Search over pressure for a target change in volume per atom of CaHfAl2O6 (R32)

The aim is a change in volume per atom of -4.8 % for CaHfAl2O6 (R32), within 0.2 %, and the pressure needed for it is determined by calculation (PBE, Quantum ESPRESSO 7.5). Runs are possible at 2.5, 5, 7.5 and 10 GPa and at no other settings.

A first run was made at 5 GPa, giving -2.6 %. The result is too high. Since one run does not show which way to go, a second run was made at 10 GPa, giving -4.9 %. As the target is reached within the tolerance, the search is stopped. Two runs were made in all. Interpolation between the runs places the exact value of -4.8 % at about 9.78 GPa.